We want the strain normal to the plane of C (diamond) to be 0.23 %, give or take 0.04 %. The setting we change is the biaxial strain in the (110) plane. Each run is a PBEsol calculation in the unnamed plane-wave code. The calculations can be done at -3, -1.5, +1.5 and +3 %. No other settings are available.

We start at -3 %. The result is 0.53 %. With the value too high, we look to what we know: a crystal that is stretched in a plane usually gets thinner across it. This points to +1.5 %, which gives -0.20 %.

A straight line through the last two points meets the target at roughly -1.2 %. So we try -1.5 % next. The result is 0.24 %. Good, that is within the tolerance. No more runs are needed.